The mean nearest-neighbour distance of Sr2ZnAsP (Cmc2_1) as a function of thickness of a film with (110) faces

At which thickness of a film with (110) faces does the mean nearest-neighbour distance of Sr2ZnAsP (Cmc2_1) come to 2.61 Å, within 0.01 Å? I answered this with PBEsol calculations in the unnamed code. The available settings are 4.1, 8.2, 12.2 and 16.3 Å. No runs are possible between or beyond these values.

I started at 4.1 Å, which gave 2.56 Å. My first run used a setting at one end of the available range, and its value was already too low. That left only the settings on one side, so I ran 12.2 Å next, which gave 2.61 Å. Since this lies within the tolerance, no further runs were needed. The search took two runs in total.